Dependence of the mean nearest-neighbour distance of MgBe3O4 (I-42m) on the biaxial strain in the (100) plane

At which biaxial strain in the (100) plane does the mean nearest-neighbour distance of MgBe3O4 (I-42m) come to 1.690 Å, within 0.001 Å? I answered this with calculations using PBE+D3(BJ) in the unnamed code. Only -1.5, -1, -0.5 and 0 % can be used as settings.

At 0 %, the first calculation yields 1.694 Å. At this point the result was too high. It is known that stretching a crystal usually moves its atoms apart, so the next run used −1 % and gave 1.687 Å. A linear estimate from the last two points gives about −0.57 %, so I chose the nearest available setting, −0.5 %. This yields 1.691 Å. That is close enough to the target of 1.690 Å, and no further runs were needed.

The following table gives the complete sequence of runs described above.

```
strain (%)  mean nearest-neighbour distance (Å)
0                                         1.694
−1                                        1.687
−0.5                                      1.691
```